**Finding the thickness of a hydrogen-capped film with (110) faces that gives SiGe (zinc blende) a target band gap**

Goal: a band gap of 2.9 eV (tolerance 0.1 eV) for SiGe (zinc blende), by adjusting the thickness of a hydrogen-capped film with (110) faces. Method: HSE06@PBE in GPAW 26.7.0. The crystal structures were relaxed beforehand with r2SCAN. The available settings are limited to 4, 9.9, 15.9 and 21.8 Å, and I have no runs at any other value.

I started at 9.9 Å and obtained 1.7 eV. The value is below the target. To find the direction, I tried 15.9 Å, which gave 1.5 eV. Since the value moved away from the target, I went to 4 Å on the opposite side and obtained 2.9 eV. The result lies within the tolerance of the target, so no further runs are needed.